We want the biaxial strain in the (001) plane at which Fe3NiB2 (Cmcm) has a volume per atom of 8.971 Å³, give or take 0.020 Å³, and find it with PET-OMat-S in UPET. Any answer must be taken from the settings that can actually be run, which are -2, -1, 0, +1 and +2 %.

The search begins with a run at +2 %, giving 9.180 Å³.

The current value is too high. It is known that stretching a crystal usually gives it more volume, so +1 % is the sensible next step. The run at +1 % gives 9.065 Å³.

Drawing a straight line through the last two results puts the target at roughly +0.2 %. We therefore run at 0 %, the closest setting available, and get 8.961 Å³.

This meets the target of 8.971 Å³ within the tolerance, so no further runs are needed.